Which of 11 crystals that contain lead has a refractive index of 2.64, within 0.04? To find out, the refractive index is calculated with PBEsol in Quantum ESPRESSO 7.5 for one candidate at a time. Earlier calculations give the band gap of each candidate, as listed in the following table.

| candidate | structure | band gap (eV) |
|---|---|---|
| Sn3PbF8 | Pm-3m | 3.160 |
| ZrTiPb2O6 | R3m | 2.582 |
| PbF2 | fluorite | 4.314 |
| PbSb2O6 | P-31m | 1.901 |
| BaPbF6 | R-3m | 3.049 |
| CdPb3F8 | Pm-3m | 4.106 |
| PbBrF | P4/nmm | 2.461 |
| PbTiO3 | P4mm | 1.695 |
| Mg4SiPbO8 | F-43m | 1.736 |
| Mg3PbSe4 | P-43m | 1.338 |
| CsPbF3 | R3c | 3.313 |

Previous results for crystals that contain lead indicate that a larger band gap mostly comes with a lower refractive index. Candidates are chosen with this in mind.

1. For PbBrF, the first candidate, the calculation gives 2.35.
2. This is too low, so a crystal with a smaller band gap comes next: PbTiO3, with 1.695 eV. It gives 2.64.

Here the target of 2.64 is met, and the crystal in question has been found after two runs.